Calculations with PET-MAD-S 1.6 in UPET were used to determine at which biaxial strain in the (0001) plane the volume per atom of Na2HCl (R-3m) came to 19.322 Å³, within 0.040 Å³. Runs were possible at 0, +1, +2 and +3 % and at no intermediate or further settings.

Starting at 0 %, the first result was 18.496 Å³. At this stage the result was too low. It is known that stretching a crystal usually gives it more volume, so the search moved to +1 %. There the value was 18.778 Å³. A straight line through the last two runs reached the target at about +2.9 %. The nearest available setting was +3 %, which gave 19.337 Å³. This met the target within the tolerance, which concluded the search.